### Mean nearest-neighbour distance of MgIn2S4 (spinel) as a function of share of In replaced by Al

We look for the share of In replaced by Al at which MgIn2S4 (spinel) has a mean nearest-neighbour distance of 2.460 Å. A deviation of up to 0.005 Å is accepted. Each run is a PBE calculation with VASP 6.6.1. Runs are only possible at 0, 25, 50, 75 and 100 %.

The search begins at 0 %, with a result of 2.535 Å. The opening run used one end of the settings. Its value is above what we want. Only the settings on one side can help now. With 50 %, the result is 2.479 Å. A straight line through the last two runs reaches the target at about 67 %. The nearest available setting is 75 %, which gives 2.459 Å. That is close enough to 2.460 Å. We stop after three runs.